Here the target is an electron affinity of 2.527 eV for PbSe (single layer), within 0.020 eV, and the quantity we vary is the share of Se replaced by S. Calculations are done with HSE06@PBE in GPAW 26.7.0. Keep in mind that the geometries come from a PBEsol relaxation carried out beforehand. Keep in mind that calculations are available only at 0, 25, 50, 75 and 100 %, so the answer has to be one of these settings.

At 50 %, the first calculation yields 2.844 eV.

Since the result lies above the target and a single run shows no trend, we add a run at 75 %. It gives 2.622 eV.

Since the last step helped but did not reach the target, we push on to 100 % and get 2.520 eV.

That is within the tolerance, which ends the search after three runs.

For the record, interpolation between the runs places exactly 2.527 eV near 98.3 %.